Target band gap in crystals that contain tin

Search among 16 crystals that contain tin for a band gap of 0.936 eV (tolerance 0.100 eV). Each candidate run separately, r2SCAN+rVV10 in the unnamed code. Volume per atom for each candidate, from earlier calculations:

```
candidate   structure  volume per atom (Å³)
SnO2         P4_2/nmc                  11.3
SnSe2       CdI2 type                  26.3
Sn3Te4           R-3m                  32.9
NiPd2Sn4           Cm                  19.4
CdSn3O4          Amm2                  16.8
ZnSn3O4          Amm2                  17.1
Ni3Sn4           C2/m                  17.5
Mg2ZnSn5O8       Pmm2                  16.4
Hf3SnO8         I-42m                  11.1
SnPb3Te4        Pm-3m                  33.6
Zn3Sn5O8         P4mm                  16.3
Pd3Sn4           C2/m                  20.3
GeSnS3         P2_1/c                  24.4
SnO2           rutile                  12.0
HfSn3O8         I-42m                  11.3
SnSe2            Pa-3                  29.0
```

The choice of candidates relies on earlier results for crystals that contain tin, in which a larger volume per atom has mostly come with a smaller band gap.

The first candidate, Pd3Sn4, gives 0.000 eV. To bring the result up, Zn3Sn5O8 is calculated next, with a smaller volume per atom of 16.3 Å³. It gives 1.287 eV. Linear estimate puts the volume per atom at about 17.4 Å³, so Ni3Sn4 (17.5 Å³) is next. It gives 0.000 eV. This is too low, so the next candidate has a smaller volume per atom: Mg2ZnSn5O8, with 16.4 Å³. It gives 1.219 eV. Above target, so larger volume per atom next: ZnSn3O4, volume per atom 17.1 Å³, gives 0.907 eV. This crystal fits. No further candidates checked.